I search 12 films that contain oxygen for an electron affinity of 4.388 eV, allowing 0.100 eV. One candidate at a time, I compute the electron affinity with PW91 in SIESTA. I did not relax the structures again, as this had been done beforehand with PBE. From earlier calculations, the candidates have the following band gaps.

| candidate | crystal structure | film | band gap (eV) |
|---|---|---|---|
| CsClO3(100) | Pmn2_1 | 13.1 Å | 5.24 |
| Ga2O3(100) | C2/m | 6.1 Å | 1.95 |
| LiO(11-20) | P6_3/mmc | 6.3 Å | 2.17 |
| AgReO4(001) | I4_1/a | 8.7 Å | 2.43 |
| Li3Al2GaO6(10-10) | P31m | 4.6 Å | 2.21 |
| ZnWO4(001) | P2/c | 10.0 Å | 3.18 |
| Mg5ZnO6(100) | C2/m | 13.6 Å | 1.78 |
| ZnP2O6(001) | C2/c | 7.1 Å | 2.06 |
| AlInCdO4(11-20) | R3m | 8.4 Å | 1.12 |
| ZnBeO2(11-20) | P3m1 | 5.9 Å | 2.71 |
| HfVO4(010) | Pc | 9.9 Å | 0.16 |
| LaAlO3(100) | I4/mcm | 8.1 Å | 3.76 |

I choose using a trend from earlier results for films that contain oxygen: where the band gap is larger, the electron affinity is mostly smaller. The first candidate is LaAlO3(100). Its electron affinity is 2.336 eV. To bring the value up I need a smaller band gap, so I calculate Mg5ZnO6(100) (1.78 eV) and find 2.411 eV. Too low. I move to a smaller band gap and choose HfVO4(010) (0.16 eV), which gives 4.415 eV. This is the crystal I was looking for, found after three runs.